Setting the static permittivity of Ba2ZrPbO6 (Fm-3m) through the choice of strain along [111] under uniaxial stress

For Ba2ZrPbO6 (Fm-3m), the strain along [111] under uniaxial stress giving a static permittivity of 49.1 within 0.2 is located with PBEsol calculations in the unnamed plane-wave code. Computations were restricted to -1, -0.5, 0, +0.5 and +1 %.

A first run at 0 % gives 50.4. The value is too high. Since a single run gives no direction, a second run follows at -0.5 %, giving 49.7.

A linear estimate from the last two runs puts the target at about -0.93 %. The nearest setting available is -1 %, which gives 49.1. The target of 49.1 is thus met within tolerance, after three runs.